# Searching among crystals of space group Fm-3m for a given minimum direct gap

The search looks among 8 crystals of space group Fm-3m for one with a minimum direct gap of 2.58 eV, to within 0.07 eV. Candidates are calculated one after the other with PBEsol in VASP.

Earlier calculations give the formation energy of each candidate, as listed below.

```
candidate  formation energy (eV/atom)
Cs2ScInH6                       -0.15
K2YAuCl6                        -1.67
Na6I3N                          -0.74
BaSrZr2O6                       -3.38
RbNa2BiI6                       -0.92
La2AlBiO6                       -2.55
Cs3InBr6                        -1.54
SrMgTi2O6                       -2.95
```

Earlier results for crystals of space group Fm-3m show that those with a higher formation energy mostly have a smaller minimum direct gap. This guides the choice of the next candidate.

For the first candidate, Cs2ScInH6, the result is 1.04 eV. Since the value is too low, the search turns to a lower formation energy, choosing K2YAuCl6 (-1.67 eV/atom). It gives 2.61 eV. That matches the target of 2.58 eV, and the search stops with this crystal.